Here I looked for the share of Li replaced by Na that gives LiAlO2 (P4_12_12) a lattice parameter c of 6.30 Å, allowing a deviation of 0.04 Å. All runs used PBE in the unnamed code. Keep in mind that we can only run the calculations at 0, 25, 50, 75 and 100 %, so the answer has to be one of those settings.

At 100 %, the starting point, the result is 7.08 Å. Starting at an extreme setting has a useful consequence here: the value was too high, so every remaining candidate lies on the same side. The next run used 50 % and returned 6.72 Å. That step went the right way but not far enough, so the next run is at 25 %, further on. It gives 6.52 Å. The direction was right and the step too small, so the next run goes further, to 0 %, with the result 6.30 Å. That is within the tolerance, so the search stops here.